# Selecting crystals that contain phosphorus by maximum zone-centre phonon frequency without LO shift

Among 11 crystals that contain phosphorus, one with a maximum zone-centre phonon frequency without LO shift of 404.83 cm⁻¹ within 6.00 cm⁻¹ is sought. PET-OMat-S calculations in UPET treat one candidate at a time.

Earlier calculations give the volume per atom of each candidate, listed below.

| candidate | structure | volume per atom (Å³) |
|---|---|---|
| LiMgP | P-62m | 15.9 |
| NiSnP2O8 | C2/m | 11.7 |
| TaNb2P3 | P-6m2 | 16.1 |
| ZnGeAsP | R3m | 22.3 |
| Al2Ni3P | R-3m | 12.1 |
| Ga7Sb4P3 | Imm2 | 25.9 |
| GaIn2As2P | Immm | 21.6 |
| LiLaPbP2 | Pmmm | 22.2 |
| Ga5InP6 | Pmm2 | 21.7 |
| Ta2NbP3 | P-62c | 18.0 |
| Al2InAsP2 | I-4m2 | 23.5 |

Among crystals that contain phosphorus, a larger volume per atom has mostly gone with a lower maximum zone-centre phonon frequency without LO shift in earlier results. The choice of the next candidate relies on this, within crystals that contain phosphorus only.

A first calculation for GaIn2As2P yields 206.00 cm⁻¹. Too low: the search moves to a smaller volume per atom, choosing Ta2NbP3 (18.0 Å³). The result is 406.10 cm⁻¹. With this result the crystal meets the target of 404.83 cm⁻¹, after two runs in all.